At which thickness of a film with (11-20) faces does the electron affinity of Cd2TeSe (R3m) reach 3.621 eV, within 0.030 eV? This was determined with PBEsol calculations in GPAW 26.7.0. Runs are restricted to 4.5, 6.7, 8.9 and 11.1 Å.

At 6.7 Å, the initial value is 3.985 eV. This is above the target, and since a single run does not show which direction to take, a second run follows at 11.1 Å, giving 4.246 eV. The last step went the wrong way, so the next run is at 4.5 Å, on the other side, and gives 3.607 eV. This lies within the tolerance, so the search ends here.